### Searching among point defects in crystals that contain nitrogen for a prescribed change in volume per atom

The question here is which of 11 point defects in crystals that contain nitrogen has a change in volume per atom of 2.9 %, within 0.3 %. The change in volume per atom is calculated with PET-OMAD-S in UPET, for one candidate at a time.

Earlier calculations provide the distance to the site's neighbours for every candidate, as collected below.

| candidate | crystal structure | defect | mean distance to neighbours (Å) |
|---|---|---|---|
| V3GeN | Cmcm | C-doped, cell of 30 atoms | 1.9975 |
| Ga2InN3 | I-4m2 | Ge-doped, +2% biaxial strain in the (001) plane, cell of 30 atoms | 1.9090 |
| Hf3TiN4 | I4/mmm | O-doped, cell of 32 atoms | 2.3172 |
| Ga3AsN2 | P3m1 | S-doped, cell of 24 atoms | 2.3731 |
| MoSiN2 | P3m1 | 11.1% Sn | 2.0558 |
| YScAlN3 | P3m1 | 16.7% Se | 2.7340 |
| Hf2TiNb3N6 | P3m1 | Se-doped, cell of 48 atoms | 2.4205 |
| B4PN3 | Pmm2 | C-doped, cell of 32 atoms | 1.6276 |
| ZrHfCN | R3m | Ti-doped, cell of 28 atoms | 2.2497 |
| MgMoN2 | P6_3/mmc | V-doped, cell of 32 atoms | 2.0725 |
| Zr8C3N5 | Cmm2 | 6.25% Nb | 2.2676 |

Among point defects in crystals that contain nitrogen, a larger distance to the site's neighbours has mostly gone together with a larger change in volume per atom in earlier results. The search makes use of this tendency. We begin with C-doped V3GeN, for which the calculation gives 0.3 %. To raise the result, a crystal with a larger distance to the site's neighbours is chosen, namely Ti-doped ZrHfCN at 2.2497 Å, and it yields −1.4 %. That Ti-doped ZrHfCN moves the result away from the target runs against the rule of thumb and indicates that more than the distance to the site's neighbours is involved. The search continues from here. Since the result falls short of the target, we turn to a larger distance to the site's neighbours and take Se-doped Hf2TiNb3N6, with 2.4205 Å, which gives 3.1 %. This meets the target 2.9 % within the tolerance, and the search among the crystals concludes after three runs.